**Determination of the pressure at which GeSnTeS (P4/mmm) attains a target volume per atom**

For GeSnTeS (P4/mmm), the pressure giving a volume per atom of 24.6 Å³, with a tolerance of 0.1 Å³, was searched for. The calculations were carried out at the r2SCAN level using VASP. For this search, computations are limited to the settings 0, 1, 2 and 3 GPa.

At 0 GPa, a value of 25.9 Å³ was obtained in the first run. So far the result is too high. It is known that pressure lowers the volume per atom. Accordingly, 1 GPa is chosen as the next setting, and 25.5 Å³ is obtained. A straight line through the last two runs reaches the target at about 3.3 GPa. The nearest available setting, 3 GPa, was used next and gave 24.6 Å³. The target of 24.6 Å³ is thus met within the tolerance, and the search is ended after three runs.

The following table lists every run in the sequence in which it was carried out.

\begin{tabular}{lr}
\hline
pressure (GPa) & volume per atom (Å³) \\
\hline
0 & 25.9 \\
1 & 25.5 \\
3 & 24.6 \\
\hline
\end{tabular}